This brief looks among 8 crystals that contain selenium for one with a mean nearest-neighbour distance of 2.556 Å, with a tolerance of 0.008 Å. Runs use LDA+U in the unnamed code, one candidate at a time. Known values of the mean atomic mass for the candidates:

| candidate | structure | mean atomic mass (u) |
|---|---|---|
| Zn2SeS | P3m1 | 60 |
| TiSe2 | P4_2/mnm | 69 |
| Cd4Se3S | R3m | 90 |
| Zn4Se3S | R3m | 66 |
| Mg4Se3S | R3m | 46 |
| Cd2SeS | P3m1 | 84 |
| CsLiMoSe4 | F-43m | 79 |
| Mg2SeS | P3m1 | 40 |

Earlier results for crystals that contain selenium show that those with a higher mean atomic mass mostly have a larger mean nearest-neighbour distance. I use this to guide the choice.

My first run is for Cd2SeS. The mean nearest-neighbour distance is 2.521 Å.

Too low. I pick Cd4Se3S, with a higher mean atomic mass of 90 u, and get 2.559 Å.

That puts it within the tolerance of the target, so this is the crystal sought, found after two runs.